The question is at which pressure the minimum direct gap of AlN (wurtzite) reaches 6.426 eV, within 0.080 eV. It is answered by G0W0@PBE calculations in VASP. All structures had been relaxed beforehand, with PBEsol. The runs are restricted to 0, 5, 10 and 20 GPa.

At 0 GPa, a value of 5.785 eV is found in the first run. Too low a value was returned by the first run, made at an extreme setting. This left settings on a single side, of which 5 GPa was taken next. It gave 6.026 eV. Linear estimation from the last two runs points to about 13.3 GPa, so 10 GPa is used as the nearest setting. This yields 6.244 eV. The search is continued in the same direction, to 20 GPa. This gives 6.625 eV. The search ends without a setting inside the tolerance. Of the two neighbouring settings 10 GPa and 20 GPa, whose results enclose the target of 6.426 eV, the closer one is 10 GPa, at 6.244 eV. Linear interpolation between them places 6.426 eV at about 14.8 GPa.